Using VASP 6.6.1 with r2SCAN, we search for the biaxial strain in the (001) plane at which the density of W3Mo5N8 (Cm) equals 11.51 g/cm³ to within 0.03 g/cm³. The settings open to us are limited to -2, -1, 0, +1 and +2 %, so only these can be considered.

We start with 0 % and obtain 11.67 g/cm³. We know that stretching a crystal usually lowers its density. With the current value too high, this points to +2 % as the next setting, and the run there gives 11.37 g/cm³. If we draw a straight line through the last two results, it meets the target near +1.1 %. We therefore run at +1 %, the closest available setting, and obtain 11.52 g/cm³. This value is close enough to the target, so the search is finished.

The table below lists all the runs described above, in the order in which they were carried out.

```
strain (%)  density (g/cm³)
0                     11.67
2                     11.37
1                     11.52
```